# Selection of a crystal with a required mean nearest-neighbour distance from crystals of four elements

This entry records the search for a crystal, among 14 crystals of four elements, with a mean nearest-neighbour distance of 2.357 Å, within 0.030 Å. The mean nearest-neighbour distance is calculated with LDA in Quantum ESPRESSO 7.5, one candidate at a time. For all candidates, the mean atomic mass is available in advance, as shown below.

| candidate | mean atomic mass (u) |
|---|---|
| CsHgAs3O6 (R3) | 59.48 |
| Al2GaInP4 (Pm) | 45.30 |
| ZrHfTa2W2 (Pmma) | 166.55 |
| TiNb2WC4 (P3m1) | 58.20 |
| ZnCd2HgTe4 (P-4m2) | 125.15 |
| ScGaCu2O4 (P-3m1) | 38.22 |
| TiAlIrRu (P4mm) | 92.03 |
| V2CoSe2S2 (Cm) | 54.70 |
| Sr2ZnMoO6 (Fm-3m) | 43.26 |
| LiLaSb2O7 (I-4m2) | 45.58 |
| Y2Ni2SiTe (R3m) | 75.15 |
| Ti2Ru2AsP (P-6) | 67.30 |
| NbWCN (P4/mmm) | 75.69 |
| Zn2BeTeSe2 (P3m1) | 70.89 |

Earlier results for crystals of four elements show that those with a higher mean atomic mass mostly have a larger mean nearest-neighbour distance. This trend guides the choice of the next candidate.

1. Calculated first, TiAlIrRu gives a mean nearest-neighbour distance of 2.579 Å.
2. Too high, so Zn2BeTeSe2 is tried next, with a lower mean atomic mass of 70.89 u. Its result is 2.336 Å.

The result is within the tolerance, and the search ends with this crystal.